We determine the share of In replaced by Ga at which InN (zinc blende) attains a volume per atom of 14.987 Å³ to within 0.200 Å³, using PBE in VASP 6.6.1. Only the settings 0, 25, 50, 75 and 100 % are admissible for the calculations.

A first calculation at 50 % returns 13.811 Å³. This is too low, and one run does not show which direction raises it. A second run at 0 % gives 16.115 Å³. A linear estimate from the last two points places the target near 24 %. We run the closest setting, 25 %, and obtain 14.928 Å³. No further adjustment is required, as this result meets the tolerance.